Using SIESTA 5.4.2 with WC, candidates from 11 crystals of space group R3m that contain carbon are calculated one by one until the lattice parameter a matches 3.837 Å within 0.040 Å.

For every candidate, the mean atomic mass is already available:

<table>
<tr><th>candidate</th><th>mean atomic mass (u)</th></tr>
<tr><td>ZnSnTeC</td><td>81</td></tr>
<tr><td>Si2GeC</td><td>35</td></tr>
<tr><td>GePb2C</td><td>125</td></tr>
<tr><td>SiC</td><td>20</td></tr>
<tr><td>HgSnCO</td><td>87</td></tr>
<tr><td>ZrSiGeC</td><td>51</td></tr>
<tr><td>TiWCN</td><td>64</td></tr>
<tr><td>SiGePbC</td><td>80</td></tr>
<tr><td>HfVCN</td><td>64</td></tr>
<tr><td>SiPb2C</td><td>114</td></tr>
<tr><td>Si3C</td><td>24</td></tr>
</table>

Earlier results for crystals of space group R3m that contain carbon show that those with a higher mean atomic mass mostly have a larger lattice parameter a, and this guides the choice.

The search begins with TiWCN, whose lattice parameter a is 3.038 Å. Too low. A higher mean atomic mass is needed, so GePb2C (125 u) is next, giving 4.096 Å. From a linear estimate based on the last two results, the target lies near a mean atomic mass of 110 u. We take SiPb2C (114 u) and get 4.074 Å. The result is too high, so the search moves to a lower mean atomic mass. For ZnSnTeC, with 81 u, the value is 3.855 Å. Here the search ends, since this is the crystal we wanted.